A series of PBEsol calculations with VASP 6.6.1 was used to identify the biaxial strain in the (0001) plane at which the mean nearest-neighbour distance of ZnBeS2 (R3m) comes to 2.1632 Å, within 0.0010 Å. Calculations are available only at the following settings: -1.6, -0.8, 0, +0.8 and +1.6 %.

At 0 %, the calculation gives 2.1517 Å. Because stretching a crystal usually moves its atoms apart, a value that is too low indicates on which side the target lies. The next run was therefore made at +0.8 % and yielded 2.1572 Å.

Drawing a straight line through the two most recent runs gives an estimate of about +1.67 %. The nearest setting available is +1.6 %, which yields 2.1627 Å. This lies within the tolerance of the target value, and the search therefore stops here.

For reference, all calculations are collected below in the sequence in which they were carried out.

```
strain (%)	mean nearest-neighbour distance (Å)
0	2.1517
0.8	2.1572
1.6	2.1627
```